### Selection among films that contain phosphorus by ionisation energy

Candidates: 13 films that contain phosphorus. The ionisation energy of each is calculated in turn with r2SCAN in VASP until one reaches 6.067 eV within 0.080 eV.

Candidate mean nearest-neighbour distances from earlier calculations are tabulated below.

```
candidate           crystal structure    film  mean nearest-neighbour distance (Å)
Al2SbP(11-20)                     R3m  12.4 Å                                 2.43
Al4SbAsP2(11-20)                  R3m   6.1 Å                                 2.39
Al2AsP(100)                    Pmn2_1   3.9 Å                                 2.32
SrZn2P2(11-20)                  P-3m1   6.1 Å                                 2.51
TaNbAsP(010)                       Pc  14.3 Å                                 2.52
In2AsP(001)                     P2_13  11.1 Å                                 2.54
BaCd2P2(11-20)                  P-3m1   4.5 Å                                 2.68
AlB3P2N2(010)                      Cm   4.6 Å                                 1.65
AlGa2P3(100)                       C2  17.3 Å                                 2.35
GaAlP2(11-20)                    P3m1   5.8 Å                                 2.32
Al3As2P(010)                     Imm2   6.0 Å                                 2.39
Al3AsP2(010)                     Imm2   5.9 Å                                 2.35
Al3GaIn2As3P3(010)                 Cm   6.1 Å                                 2.39
```

For films that contain phosphorus, earlier results show that those with a larger mean nearest-neighbour distance mostly have a lower ionisation energy. The next candidate is chosen on this basis. BaCd2P2(11-20) is calculated first. Its ionisation energy is 4.074 eV. Since the value falls short of the target, Al2AsP(100) is chosen next for its smaller mean nearest-neighbour distance of 2.32 Å. Result: 6.063 eV. This crystal meets the target of 6.067 eV within tolerance. The search ends after two runs.